### Tuning the product of resistivity and mean free path of Zn (hcp) by strain along [11-20] under uniaxial stress

Using r2SCAN in the unnamed code, we look for the strain along [11-20] under uniaxial stress at which the product of resistivity and mean free path of Zn (hcp) comes to 9.552 ×10⁻¹⁶ Ω m², with a tolerance of 0.020 ×10⁻¹⁶ Ω m². Only the settings 0, +1.2, +2.4 and +3.6 % are open to us for calculations.

We begin with a run at 0 %, which gives 9.625 ×10⁻¹⁶ Ω m². I start at one end of the range, and the result is too high. This leaves settings on one side only. With +1.2 %, the value becomes 9.565 ×10⁻¹⁶ Ω m². This lies within the tolerance of the target, so the search ends after two runs.